The aim is to find the share of Hf replaced by V that gives HfO2 (P4_2/nmc) a gap between filled and empty levels of 0.52 eV, to within 0.05 eV. Runs with r2SCAN in the unnamed code settle the question. Runs are available only at the following settings: 0, 6.25, 12.5 and 25 %.

The search starts at 6.25 %, which gives 0.80 eV.

That is too high. One run does not show which way to go, so a second run follows at 25 %. It gives 0.49 eV. That falls within the tolerance, which completes the search in two runs.